Finding a set volume per atom among crystals of space group P-6m2 that contain silver

Question: which of 15 crystals of space group P-6m2 that contain silver has a volume per atom of 17.06 Å³, within 0.70 Å³? The volume per atom is calculated with PET-OMAD-S in UPET, one candidate at a time. The mean atomic mass is known for all candidates and is given here.

```
candidate   mean atomic mass (u)
CuAgN                      61.81
Zn7Ag                      70.69
Al3Ag                      47.20
TiTaAg2                   111.14
Ag3Bi                     133.15
In2Ag3Au3                 143.02
Ag3Sb                     111.34
Li2CuAgS2                  41.57
Ba2Ag2SeC                  96.90
K3Ag3Bi2                  107.36
LiCuAg2Se2                 74.03
Ag3Au3Sn2                 143.99
Ba6AgBiN2                 116.88
Sc2TiAgN4                  37.71
Ba2Ag2CS                   89.08
```

Earlier results for crystals of space group P-6m2 that contain silver show that a higher mean atomic mass mostly goes with a larger volume per atom. This guides the choice. The search starts with K3Ag3Bi2. The result is 30.30 Å³. Too high, so the search moves to a lower mean atomic mass. Sc2TiAgN4 has 37.71 u and gives 12.70 Å³. The last two results, joined by a straight line, point to a mean atomic mass of about 54.96 u. CuAgN, at 61.81 u, is the closest left. It gives 13.20 Å³. The result is below the target. Ba2Ag2CS has a higher mean atomic mass (89.08 u) and is tried next. It gives 23.05 Å³. By a straight line through the two latest results, the target lies near a mean atomic mass of 72.50 u. LiCuAg2Se2 is closest among the rest, at 74.03 u, and gives 16.45 Å³. This is the one that was looked for, with the target of 17.06 Å³ met.